## Searching films that contain niobium for a chosen density of states near the Fermi level

Among 12 films that contain niobium, we look for a density of states near the Fermi level of 1.10 states/eV per atom, within 0.03 states/eV per atom. Calculations with r2SCAN in VASP handle one candidate at a time. The mean nearest-neighbour distance of every candidate is known from previous calculations. Here they are.

| candidate | crystal structure | film | mean nearest-neighbour distance (Å) |
|---|---|---|---|
| TiNbSi2Ge2(100) | C2 | 4.3 Å | 2.515 |
| NbRh(110) | P4/mmm | 8.0 Å | 2.732 |
| Nb2Mo3(100) | C2/m | 6.5 Å | 2.623 |
| TiNbSi4(001) | C2/m | 7.2 Å | 2.457 |
| Nb2CN(100) | Imm2 | 8.9 Å | 2.144 |
| NbAlCo2(110) | P4/mmm | 7.8 Å | 2.479 |
| ZrNbC2(11-20) | R-3m | 9.6 Å | 2.165 |
| HfNbC2(110) | P4/mmm | 6.8 Å | 2.218 |
| Ta2NbCN2(010) | Amm2 | 18.3 Å | 2.073 |
| TiNbC2(11-20) | R-3m | 6.2 Å | 2.069 |
| TaNb2CN2(110) | I4mm | 8.8 Å | 2.139 |
| NbAlNi2(110) | Heusler | 6.3 Å | 2.494 |

For films that contain niobium, the mean nearest-neighbour distance and the density of states near the Fermi level tend to rise together. Earlier results show that a larger mean nearest-neighbour distance mostly means a higher density of states near the Fermi level. The search follows that hint.

We start with TaNb2CN2(110). The calculation gives 0.38 states/eV per atom.

This is below the target. A candidate with a larger mean nearest-neighbour distance should help, and Nb2Mo3(100) has one, at 2.623 Å. Its result is 1.12 states/eV per atom.

The result falls within the tolerance. This is the crystal the search set out to find.